Screening crystals that contain gallium for a target formation energy

Which of 11 crystals that contain gallium has a formation energy of -0.162 eV/atom, within 0.010 eV/atom? The formation energy is calculated with MS-PBEl in VASP 6.6.1, one candidate at a time.

Earlier calculations give the following values of volume per atom for the candidates:

| candidate | volume per atom (Å³) |
|---|---|
| Ga2CuAgTe2Se2 (C2) | 26.340 |
| Ga4CuIr (I422) | 15.312 |
| V3Ga2WC2 (P3m1) | 12.212 |
| NbGaN2 (P3m1) | 12.546 |
| GaB2As3 (Imm2) | 16.504 |
| GaB2P3 (Imm2) | 14.200 |
| Ga4Sb3P (P-43m) | 26.633 |
| V2GaC (R-3m) | 11.938 |
| Ga2CuAgSe4 (I-4) | 23.707 |
| Ga4Sb3As (Amm2) | 27.766 |
| AlGa2Au3O6 (C2/m) | 11.885 |

For crystals that contain gallium, earlier results link a larger volume per atom mostly to a higher formation energy. The search uses this to choose candidates. Starting with Ga2CuAgSe4 gives -0.403 eV/atom. This is too low, so a crystal with a larger volume per atom comes next: Ga4Sb3As, with 27.766 Å³. It gives -0.165 eV/atom. This crystal meets the target -0.162 eV/atom within the tolerance and ends the search after two runs.